Dependence of the lattice parameter c of SrBi2O6 (P-31m) on the pressure and choice of a working point

Target: a lattice parameter c of 5.2183 Å for SrBi2O6 (P-31m), within 0.0200 Å, reached by adjusting the pressure. Method: r2SCAN, in the unnamed code. Calculations are available only at the following settings: 0, 3, 6, 9 and 12 GPa.

Starting at 9 GPa, the result is 4.9784 Å.
Because pressure usually shortens the lattice parameters, a result that is too low tells us which side to search next. The protocol takes 3 GPa and obtains 5.2193 Å.
That is within the tolerance, and no further run is needed.
An exact value of 5.2183 Å would, by interpolation, lie at about 3.02 GPa.